**Finding the strain along [111] under uniaxial stress that gives BN (zinc blende) a wanted mean nearest-neighbour distance**

We want the mean nearest-neighbour distance of BN (zinc blende) to come to 1.5410 Å, within 0.0020 Å, by changing the strain along [111] under uniaxial stress. Calculations with PBE+D4 in VASP show when it does. Keep in mind that runs can be done at -3, -1.5, 0, +1.5 and +3 % and nowhere in between.

We start at 0 % and get 1.5622 Å. So far the result is too high. We know that stretching a crystal usually moves its atoms apart, so we move to -3 % and get 1.5218 Å. A straight line through the last two runs reaches the target at about -1.6 %. The nearest available setting is -1.5 %, which gives 1.5413 Å. That is close enough to 1.5410 Å, so we stop.